Here the target is a band gap of 1.285 eV for Al3As2P (I-4m2), within 0.007 eV, and the quantity we vary is the strain along [001] under uniaxial stress. Calculations are done with WC in PySCF. Before the calculations, all structures were relaxed with a different method, PBE. Keep in mind that calculations are available only at 0, +1.2, +2.4 and +3.6 %, so the answer has to be one of these settings.

At 0 %, the first calculation yields 1.429 eV. Result of the first run, at an extreme setting: too high. Settings on one side are therefore excluded, and +1.2 % is run next. It gives 1.382 eV. A linear estimate from the last two points puts the target near +3.7 %. We take the closest setting, +3.6 %, and obtain 1.290 eV. With 1.290 eV at +3.6 %, we are within the tolerance, so the search ends here.